# Screening crystals of space group P-6m2 that contain bromine by density

Which of 13 crystals of space group P-6m2 that contain bromine has a density of 4.89 g/cm³, within 0.20 g/cm³? The density is calculated with PBE+D3(BJ) in VASP for one candidate at a time. The candidates and their known mean atomic masses are as follows.

| candidate | mean atomic mass (u) |
|---|---|
| MoAsBr | 83.6 |
| WBiBr | 157.6 |
| NbPBr | 67.9 |
| TaFeP2Br2 | 76.4 |
| VPBr | 53.9 |
| MoSbBr | 99.2 |
| NbBi2SbBr2 | 132.1 |
| WPBr | 98.2 |
| LiVBrN | 37.9 |
| TaBi2SbBr2 | 146.7 |
| Cu2PBr | 59.5 |
| NbSbP2Br2 | 72.7 |
| TaPBr | 97.3 |

Since earlier results for crystals of space group P-6m2 that contain bromine mostly pair a higher mean atomic mass with a higher density, the candidates are chosen accordingly.

TaPBr is taken first, with a result of 8.41 g/cm³. The result is too high. The next candidate therefore has a lower mean atomic mass: LiVBrN, at 37.9 u, which gives 5.08 g/cm³. This crystal meets the target, and the search ends after two runs.